Using UPET at the PET-OMat-S level, we search for the pressure at which LaH2 (fluorite) attains a volume per atom of 13.99 Å³, to within 0.09 Å³. Runs are available exclusively at 0, 2.5, 5 and 10 GPa, and no intermediate settings were examined.

The search begins at 0 GPa, where the value is 15.05 Å³.

The present value is too high. Because pressure lowers the volume per atom, the appropriate next setting is 2.5 GPa, and this yields 14.48 Å³.

A linear estimate based on the last two runs places the target near 4.6 GPa. The closest setting available is 5 GPa, which yields 13.99 Å³.

Agreement with 13.99 Å³ is thus achieved within the tolerance, concluding the search after three runs.